Among 12 crystals that contain arsenic, we seek an effective hole mass of 1.27 mₑ, within 0.07 mₑ. Each trial is one r2SCAN calculation in the unnamed plane-wave code. Start from band gap, known for each candidate from earlier calculations.

\begin{tabular}{lr}
\hline
candidate & band gap (eV) \\
\hline
Al2AsP (Cm) & 1.791 \\
CaAl4As4Se (R3m) & 1.609 \\
Al2Ga4AsP5 (Pmm2) & 1.764 \\
Sc2AsPO8 (I-4m2) & 5.037 \\
MgCdSi2As2P2 (C2) & 1.648 \\
In3AsP2 (P-4m2) & 0.676 \\
AlGa4As2P3 (R3m) & 1.607 \\
Cs3As5O9 (P31m) & 3.672 \\
MgSnAsP (I2\_12\_12\_1) & 1.369 \\
Al3In2As2P3 (R3m) & 1.243 \\
In3As2P (Imm2) & 0.368 \\
Al4SbAs3 (Amm2) & 1.179 \\
\hline
\end{tabular}

For crystals that contain arsenic, earlier results show that those with a larger band gap mostly have a larger effective hole mass, so the choice follows band gap.

We start with MgCdSi2As2P2: 0.30 mₑ. To bring the value up, we choose a larger band gap. Cs3As5O9 has 3.672 eV and gives 1.94 mₑ. Too high, so the next pick has a smaller band gap: Al2AsP, 1.791 eV, giving 0.32 mₑ. After three runs, the search for 1.27 mₑ stops without a match. The results and the search rule require a band gap between 1.791 eV and 3.672 eV, and none of the remaining candidates lies in that interval. The nearest value found was 1.94 mₑ, for Cs3As5O9.